**Density of KI (rock salt) versus share of I replaced by H: search for a target value**

Runs with PET-OMAD-S in UPET 0.3.1 determine at which share of I replaced by H the density of KI (rock salt) comes to 3.17 g/cm³, within 0.09 g/cm³. Runs can be made at 0, 25, 50, 75 and 100 % and at no other settings.

At 100 %, the first run yields 1.51 g/cm³.

With the value of the first run too low at the extreme setting, the search can proceed in one direction only. It continues with 50 %, giving 2.33 g/cm³.

The last step went the right way but not far enough, so 0 % is next. It gives 3.21 g/cm³.

This lies within the tolerance, and the search is complete.